Which of these 12 crystals that contain oxygen has a band gap of 4.25 eV, within 0.20 eV? I answered this with AM05 calculations in SIESTA, one candidate after another.

From earlier calculations I already have the formation energy for every candidate, listed below.

```
candidate	structure	formation energy (eV/atom)
Nb2O5	C2/m	-2.678
Sr2HfPbO6	I4/m	-2.599
LiTaO3	R3c	-2.745
Sc2O3	R-3c	-3.601
PbTiO3	R3m	-2.392
CsLiMoO4	F-43m	-2.285
FeRuBi2O6	R3	-1.053
SrMnNO2	P4/mmm	-1.642
Li2TlCuO2	I4mm	-1.158
ZrHfTi2O8	P2	-3.307
LuNbO4	P2/c	-3.264
Cs2PNO6	Pm	-1.602
```

I rely on a trend seen in earlier results for crystals that contain oxygen: those with a higher formation energy mostly have a smaller band gap.

I start with LuNbO4, which gives 3.23 eV. The result is too low. Next is Sc2O3, whose formation energy is lower at -3.601 eV/atom, and it gives 4.17 eV. I stopped here, since this crystal fits the target of 4.25 eV.